Task: set the biaxial strain in the (0001) plane so that the volume per atom of Zr2TeS3 (P3m1) is 22.86 Å³, within 0.08 Å³. Method: PBE+D3(BJ). Program: the unnamed code. The choice of setting is limited to -3, -1.5, 0, +1.5 and +3 %.

The first run, at 0 %, gives 23.34 Å³. Result so far: too high. From physics, stretching a crystal usually gives it more volume. The search therefore continues with -1.5 %, which gives 22.81 Å³. This lies within the tolerance. The search is complete after two runs. Exactly 22.86 Å³ lies at about -1.36 %, interpolated between the runs.